This search runs through 8 crystals that contain beryllium to find an effective electron mass of 0.57 mₑ, allowing 0.02 mₑ. Calculations with SCAN in VASP 6.6.1 are done for one crystal at a time.

Earlier calculations provide the following minimum direct gap for the candidates.

\begin{tabular}{lr}
\hline
candidate & minimum direct gap (eV) \\
\hline
Mg2BeCd2HgSe6 (Pm) & 1.465 \\
BeS2 (Cccm) & 1.494 \\
Mg2BeCd2HgS6 (Pm) & 2.030 \\
ZnBeS2 (P-4m2) & 3.627 \\
BeWO4 (F-43m) & 5.398 \\
Li2Be2SbAs (P-6m2) & 1.729 \\
ZnBeSn2As4 (I-42m) & 0.412 \\
K2Be2SbAs (P-6m2) & 0.976 \\
\hline
\end{tabular}

The choice is guided by earlier results for crystals that contain beryllium. In these, a larger minimum direct gap mostly accompanies a larger effective electron mass. Mg2BeCd2HgSe6 is calculated first and gives an effective electron mass of 0.15 mₑ. The result falls short of the target. The next candidate should have a larger minimum direct gap, and ZnBeS2, at 3.627 eV, is chosen. It yields 0.41 mₑ. A straight line through the last two results puts the target at a minimum direct gap of about 4.957 eV. Of the remaining candidates, BeWO4 is nearest, with 5.398 eV. It gives 2.81 mₑ. The search yields no result. By the rule of the search and the values obtained so far, the required minimum direct gap is between 3.627 eV and 5.398 eV. The candidates not yet tried all fall outside this range. The closest value, 0.41 mₑ, belongs to ZnBeS2.